Using PBE+D3(BJ) in Quantum ESPRESSO 7.5, we calculate the minimum direct gap of 10 crystals of space group I4/mmm one at a time until we find one at 6.5 eV, within 0.2 eV. Before these calculations, the structures had already been relaxed with PBEsol. The following table lists the mean atomic mass of each candidate, known before the search.

\begin{tabular}{lr}
\hline
candidate & mean atomic mass (u) \\
\hline
KCuO & 39.5 \\
Mg3Zn2O5 & 28.4 \\
Na3Cl2F & 26.5 \\
Sr4Sb2O & 87.1 \\
NaCuO & 34.2 \\
Bi2SO2 & 96.4 \\
Bi2SeO2 & 105.8 \\
RbCuO & 55.0 \\
Ag3Cl2F & 68.9 \\
Li3Cl2F & 18.5 \\
\hline
\end{tabular}

Within crystals of space group I4/mmm, earlier results link a higher mean atomic mass to a smaller minimum direct gap in most cases. This relation shapes the choice of candidates.

A first run for Ag3Cl2F yields 2.1 eV. Since the value is too low, we picked Li3Cl2F, which has a lower mean atomic mass of 18.5 u. The result is 6.4 eV. That matches the target of 6.5 eV within the tolerance, and the search ends after two runs.